The aim is to find the pressure at which ZnBeS2 (P-4m2) has a density of 3.563 g/cm³, to within 0.010 g/cm³. The runs use PBEsol+D3(BJ) in VASP 6.6.1. Only a fixed set of settings can be run here: 0, 1.5, 3 and 6 GPa.

At 1.5 GPa, the result is 3.614 g/cm³. We are too high at the moment. Since pressure raises the density, 0 GPa is the sensible next step. It comes out at 3.558 g/cm³. That is within the tolerance, so the search stops here. If exactly 3.563 g/cm³ is wanted, interpolation between runs points to about 0.13 GPa.